I tried to determine the biaxial strain in the (010) plane at which Zn2As2O7 (C2/m) reaches an in-plane stress of -3.45 GPa, allowing a deviation of 0.30 GPa. All runs were done with PBE in VASP. I could only run the calculations at -2.4, -1.2, +1.2 and +2.4 %.

I started at +1.2 % and got 1.70 GPa.

The value so far was too high. Since more stretching needs more tensile stress, I moved to -2.4 %, which gave -3.32 GPa.

So the answer is -2.4 %, where the value is -3.32 GPa. This took two runs.